# The lattice parameter a of MgZn5O6 (Cm) as a function of share of Zn replaced by Cd

The task is to find the share of Zn replaced by Cd at which MgZn5O6 (Cm) has a lattice parameter a of 13.0625 Å, to within 0.0600 Å. Calculations with PBE+D3, run in CP2K, are used for this. Runs can be carried out at 0, 40, 60 and 100 %, and at no other setting.

The first run, at 0 %, gives 11.9570 Å. An extreme setting was used first, and the value it produced is below the target. Because no setting lies further out, the search proceeds inward to 40 %, which gives 12.4711 Å. The last two results, joined by a straight line, meet the target at about 86 %. At 100 %, the available setting closest to this, the result is 13.0605 Å. This agrees with the target of 13.0625 Å to within the tolerance, which ends the search after three runs.